## Search among crystals that contain indium for a crystal with a given formation energy

Calculations with MACE-MPA-0 in MACE were run on one candidate at a time to find which of 10 crystals that contain indium had a formation energy of −0.6262 eV/atom, within 0.0700 eV/atom. Values of volume per atom for each candidate, taken from earlier calculations, were as follows.

| candidate | structure | volume per atom (Å³) |
|---|---|---|
| ScIn2BiO6 | P-3m1 | 14.5 |
| InGaZnO4 | Imma | 12.0 |
| Sc2InBN4 | I-4m2 | 11.2 |
| In4As3P | Pc | 28.8 |
| AlInSe3 | R32 | 23.6 |
| InAg2Sb | Pmma | 24.4 |
| GaInAs2 | P3m1 | 26.9 |
| Al2Ga3InSb4As2 | Cm | 28.7 |
| Sc3InSe2O4 | Amm2 | 15.3 |
| Al2GaIn3Sb3As3 | Pmm2 | 29.5 |

Among crystals that contain indium, a larger volume per atom had mostly gone with a higher formation energy in earlier results, and the choice was guided by this.

For the first candidate, In4As3P, the calculated formation energy was −0.2441 eV/atom.

Since the last result exceeded the target, GaInAs2 was tried next, as its volume per atom of 26.9 Å³ was smaller. It gave −0.2744 eV/atom.

The result was above the target, so the next candidate had a smaller volume per atom. This was InAg2Sb (24.4 Å³), which gave 0.0214 eV/atom.

With InAg2Sb, the value went the wrong way despite the rule of thumb, so volume per atom was not the only factor. The search was continued. Being too high, the value called for a crystal with a smaller volume per atom. Sc3InSe2O4, at 15.3 Å³, was chosen and gave −2.4934 eV/atom.

The last two results, joined by a straight line, suggested a volume per atom of about 22.1 Å³. The next run was therefore for AlInSe3, at 23.6 Å³, and gave −0.5826 eV/atom.

This crystal was within the tolerance of the target, and the search ended after five runs.